The biaxial strain in the (10-10) plane is to be found at which K2CaC2O6 (R-3m) has a minimum direct gap of 4.242 eV, within 0.004 eV. Calculations are done with LDA in GPAW. A separate PBEsol relaxation preceded these calculations. Calculations are possible at -3, -2, -1 and 0 % and at no other setting.

The search begins at −3 %, which gives 4.326 eV. An extreme setting was used first and produced a result above the target. Only one side of the range is left to search. −1 % gave 4.286 eV.

Progress was made in the right direction, but more is needed. A run at 0 % gives 4.243 eV. With this, the target of 4.242 eV is matched within the tolerance. The search ends here.